Which of 12 crystals that contain zirconium has a volume per atom of 18.17 Å³, within 0.40 Å³? Candidates are calculated one after another with r2SCAN in VASP 6.6.1.

For every candidate the mean atomic mass is already available:

| candidate | mean atomic mass (u) |
|---|---|
| ZrO2 (P4_2/nmc) | 41.07 |
| ZrTiN2 (R-3m) | 41.78 |
| Zr2O (rutile) | 66.15 |
| ZrH2 (fluorite) | 31.08 |
| Zr3S2 (R32) | 67.56 |
| ZrPt3 (Cu3Au type) | 169.12 |
| ZrTiN2 (P4/mmm) | 41.78 |
| Zr2Au (I4/mmm) | 126.47 |
| ZrBrN (P-3m1) | 61.71 |
| ZrAlPd3 (cubic perovskite) | 87.49 |
| ZrSi2 (Cmcm) | 49.13 |
| Zr3O (Cu3Au type) | 72.42 |

Among crystals that contain zirconium, a higher mean atomic mass has mostly gone with a larger volume per atom in earlier results, and the search uses this to choose.

The search opens with Zr2O, whose volume per atom comes out as 16.03 Å³. The value is below the target. A candidate with a higher mean atomic mass, Zr3O at 72.42 u, gives 18.26 Å³. Here the crystal that was looked for is found, and no further candidates are needed.